The task is to find the strain along [1-100] under uniaxial stress giving Ca3AsPO8 (R3m) a uniaxial stress of -3.0 GPa, to within 0.2 GPa. Runs are done with PET-OMat-S+D3(BJ) in UPET 0.3.1. Calculations can be run at -2.4, -1.2, +1.2 and +2.4 % and at no other settings.

We start at -1.2 % and obtain -1.5 GPa.

It is known that more stretching needs more tensile stress. With the value too high, the next setting is -2.4 %, and it gives -3.1 GPa. This meets the target: -2.4 %, with -3.1 GPa, after two runs.